Runs with PBE in Quantum ESPRESSO determine at which biaxial strain in the (001) plane the strain normal to the plane of VO2 (rutile) comes to 1.8 %, within 0.2 %. Results can be obtained for -2.4, -1.2, +1.2 and +2.4 %, but not for intermediate or other settings.

At +1.2 %, the first run yields −0.7 %.
Because a crystal that is stretched in a plane usually gets thinner across it, a value that is too low points to the next setting, −1.2 %. It gives 0.8 %.
By linear estimate from the last two runs, the target lies at about −2.8 %. The run at −2.4 %, the nearest setting available, gives 1.8 %.
This satisfies the target within tolerance, and the search ends.